Calculations with PBEsol in FLEUR are made for one candidate at a time to find which of 11 crystals of the Cu3Au type has a net spin moment per atom of 0.649 μB to within 0.040 μB. Earlier calculations give the following values of density of states near the Fermi level for the candidates.

```
candidate  DOS within 0.2 eV of the Fermi level (states/eV per atom)
CrPt3                                                            1.2
Ce3Tl                                                            3.3
Ce3Ga                                                            3.1
CoNi3                                                            1.5
TmAl3                                                            2.6
Fe3Pd                                                            1.1
Ce3Sn                                                            3.0
HfCo3                                                            1.2
Mn3Ge                                                            1.1
Ce3In                                                            3.3
FePd3                                                            0.8
```

For crystals of the Cu3Au type, earlier results link a higher density of states near the Fermi level to a mostly smaller net spin moment per atom. The next candidate is chosen on that basis. The search begins with Mn3Ge, for which the result is 1.249 μB. Since the result is above target, TmAl3 is chosen for its higher density of states near the Fermi level of 2.6 states/eV per atom. It gives 0.314 μB. Since the result is below target, CrPt3 is chosen for its lower density of states near the Fermi level of 1.2 states/eV per atom. It gives 0.660 μB. This is the crystal that was looked for, and the search ends.